We look for the biaxial strain in its plane at which the work function of TiTaTe2S2 (single layer) reaches 4.65 eV, within 0.01 eV, using PBE in GPAW 26.7.0. Geometries were relaxed with PBEsol before the runs reported here. We can run at -2, -1, 0, +1 and +2 % only.

A first run at 0 % returns 4.57 eV. Since the result falls short and a single run cannot show the direction, we probe +1 %. The result is 4.61 eV. Next, a linear estimate: about +2.0 %. The nearest available setting is +2 %, and it gives 4.65 eV. This lies within the tolerance of the target, so the search ends after three runs.